Calculations with MACE-MPA-0 in MACE were used to find the share of Pt replaced by Ni at which the lattice parameter a of Pt (fcc) came to 3.968 Å, to within 0.020 Å. Runs were available for 0, 25, 75 and 100 %, and only for these.

At 25 %, the starting point, the result was 3.882 Å. The first value fell short of the target, and a second run at 100 % was needed to find the direction. It gave 3.521 Å. The straight line through the last two points crossed the target at about 7 %. At 0 %, the nearest setting, the result was 3.977 Å. The result lay within the tolerance of the target, so no further runs were made.

All runs are collected in the table below, in the sequence in which they were performed.

```
share replaced (%)  a (Å)
25                  3.882
100                 3.521
0                   3.977
```